This entry seeks a crystal with a linear thermal expansion coefficient at 300 K of 15.22 ×10⁻⁶/K, within 1.00 ×10⁻⁶/K, among 17 crystals of space group Pm-3m. Each candidate is calculated in turn with PET-OMAD-S, using UPET 0.3.1. The bulk modulus of each candidate is known from earlier calculations and is listed below.

```
candidate,bulk modulus (GPa)
La4PS3,95
Ba4Se3S,40
ZrTa3C4,283
ScAl3N4,249
Ca3PbS4,59
Sc3TiN4,234
Sr3CaF8,74
Zr3InN4,220
Rb4Br3Cl,15
Na8Se3S,26
SrCa3F8,83
Mg3PbS4,67
ZrHf3N4,263
Sr3CaSe4,49
HfNb3C4,264
Sc3ZrN4,207
Sr3CaTe4,35
```

The choice is guided by earlier results for crystals of space group Pm-3m, in which a higher bulk modulus is mostly accompanied by a smaller linear thermal expansion coefficient at 300 K. For HfNb3C4, the first candidate, the linear thermal expansion coefficient at 300 K comes out at 6.52 ×10⁻⁶/K. The value lies below the target, so Sc3ZrN4, whose bulk modulus of 207 GPa is lower, is calculated next, giving 6.42 ×10⁻⁶/K. Against expectation, the result for Sc3ZrN4 is further off, and the bulk modulus alone cannot be relied upon. With the result below the target, La4PS3 follows, having a bulk modulus of 95 GPa, which is lower. Its result is 12.77 ×10⁻⁶/K. Linear estimation from the last two results points to a bulk modulus near 52 GPa. Sr3CaSe4, whose bulk modulus is 49 GPa, is the closest left, and it gives 14.63 ×10⁻⁶/K. That result is within the tolerance, and this crystal is therefore the one sought.